## Finding the pressure that gives MoSe2 (P6_3/mmc) a prescribed minimum optical phonon frequency

At what pressure does the minimum optical phonon frequency of MoSe2 (P6_3/mmc) come to 34.77 cm⁻¹? A result within 0.50 cm⁻¹ is accepted, and each run is made with rev-vdW-DF2 in VASP. It is assumed that runs are possible at 0, 1, 2 and 3 GPa and at no other settings.

A starting value of 25.70 cm⁻¹ is obtained at 0 GPa. A result that is too low was obtained at the extreme setting used first. Hence only the settings on the remaining side need be considered. With 2 GPa, the value 32.57 cm⁻¹ is found. A straight-line estimate from the last two runs gives approximately 2.6 GPa. The nearest possible setting, 3 GPa, is taken, and a value of 35.07 cm⁻¹ results. The required value, 34.77 cm⁻¹, is reproduced within the tolerance, and the search is concluded.

The runs are collected in the following table, in the order in which they were made.

\begin{tabular}{lr}
\hline
pressure (GPa) & min. optical phonon at Γ (cm⁻¹) \\
\hline
0 & 25.70 \\
2 & 32.57 \\
3 & 35.07 \\
\hline
\end{tabular}